At which biaxial strain in the (11-20) plane does the phonon-limited hole mobility at 300 K in the strained plane of AlN (wurtzite) reach 87 cm²/(V s), within 1 cm²/(V s)? Calculations with r2SCAN in VASP 6.6.1 answer this. Mobilities combine HSE06 bands (VASP) with GGA electron–phonon couplings (Quantum ESPRESSO). No setting other than -2.4, -1.6, -0.8 and 0 % can be run.

At -1.6 %, the starting value is 91 cm²/(V s). The value is too high. With only one point, the direction is unclear, so we try -0.8 %, which gives 94 cm²/(V s).

From a straight line through the last two runs, the estimate is -2.67 %. The run at -2.4 %, nearest to it, gives 87 cm²/(V s). That is within tolerance, so no further run is needed. The search took three runs.